At which biaxial strain in the (010) plane does the minimum direct gap of ZrTi3O8 (Cmmm) reach 2.12 eV, within 0.01 eV? This is answered with PBE calculations in GPAW 26.7.0. Only the following settings can be run: -2.4, -1.6, -0.8 and 0 %.

Run 1 is at -2.4 %. It gives 2.15 eV. Next run: -0.8 %, which gives 2.10 eV. It was chosen because the first run used a setting at one end of the range and gave too high a value, so all remaining candidates lie on one side. From the last two results, a straight line meets the target at roughly -1.44 %. The run at -1.6 %, the closest available, gives 2.12 eV. That is close enough to the target 2.12 eV, and the search ends after three runs.